Which biaxial strain in the (001) plane gives Nb2Pb2O7 (Fd-3m) a volume per atom of 14.08 Å³, within 0.02 Å³? To find out, we calculate the volume per atom with PBE in VASP 6.6.1 at several settings. We can carry out runs at -2.4, -1.6, -0.8 and 0 % and at no other settings.

Starting at 0 %, we find 14.34 Å³. So far the value is too high. Physics gives a clear hint here: stretching a crystal usually gives it more volume. Following that hint, we move to −0.8 % and obtain 14.21 Å³. By a straight-line estimate from the two latest runs, we need about −1.60 %. The closest setting is −1.6 %, which gives 14.08 Å³. This result lies within the tolerance, which completes the search.

All of these runs are gathered in the table that follows, listed in the order in which they were done.

| strain (%) | volume per atom (Å³) |
|---|---|
| 0 | 14.34 |
| −0.8 | 14.21 |
| −1.6 | 14.08 |